The question in this section is which of 10 films with (100) faces has an ionisation energy of 6.20 eV, to within 0.10 eV. The ionisation energy was calculated one candidate at a time with HSE06@PBE in GPAW. The geometries come from an earlier relaxation with PBEsol.

The following table shows the band gap of each candidate, which was obtained in earlier calculations.

```
candidate       crystal structure                     film  band gap (eV)
ZnCdHgTe3(100)               Imm2                    6.7 Å           1.87
ZnSiN2(100)                Pna2_1                    7.9 Å           3.46
ZrSe2(100)                 Pca2_1                   10.0 Å           1.65
ZnCd2SeS2(100)              I-4m2                    4.1 Å           2.87
AlGa2InO6(100)                  –  12 Å, In at the surface           3.99
TaNO(100)                    C2/m                    6.2 Å           3.83
LaTaSi2O8(100)              I-4m2                    6.9 Å           5.09
SiO2(100)                P4_12_12                   10.1 Å           4.20
Si2CN4(100)                  Aea2                   13.8 Å           5.16
BaIF(100)                  P4/nmm                   11.5 Å           4.52
```

For films with (100) faces, earlier results suggest that a larger band gap usually goes with a higher ionisation energy. This trend helped to decide which candidate to try next.

I began with SiO2(100), which gives 8.38 eV.

Since the result is too high, I moved to ZnCd2SeS2(100), whose band gap is smaller at 2.87 eV, and this gives 6.23 eV.

Since this is within the tolerance, the search ended here with the crystal that was being looked for, having needed two runs.